### Tuning the density of TaRuN2 (P-6) through the pressure

The aim of this part of the work was to locate the pressure for which the density of TaRuN2 (P-6) equals 11.63 g/cm³ within a tolerance of 0.01 g/cm³. The calculations were carried out with PBE in GPAW 26.7.0. Since runs are possible only at 0, 1.5, 3 and 6 GPa, the answer is restricted to these values.

At 0 GPa, the initial run gives 11.57 g/cm³. It is known that pressure raises the density. As the current result was too low, this pointed to 3 GPa as the next setting, and the run there gave 11.69 g/cm³. From a linear estimate through the previous two runs, the target should lie at about 1.5 GPa. The closest setting that can be used is 1.5 GPa, and it gives 11.63 g/cm³. This value lies within the tolerance, so the search was complete after three runs.